Calculations with PET-OMAD-S in UPET are used to identify the share of Lu replaced by Ti that brings the lattice parameter a of LuN (rock salt) to 4.66 Å, within 0.02 Å. The set of permitted settings comprises 0, 25, 50, 75 and 100 % and nothing beyond these.

A first calculation is carried out at 25 % and returns 4.55 Å.

The value falls short of the target, but one run gives no indication of the direction to take. A second run at 50 % gives 4.43 Å.

A straight line through the last two runs reaches the target at about 2 %. The nearest available setting is 0 %, which gives 4.66 Å.

This value lies within the tolerance, and the search concludes.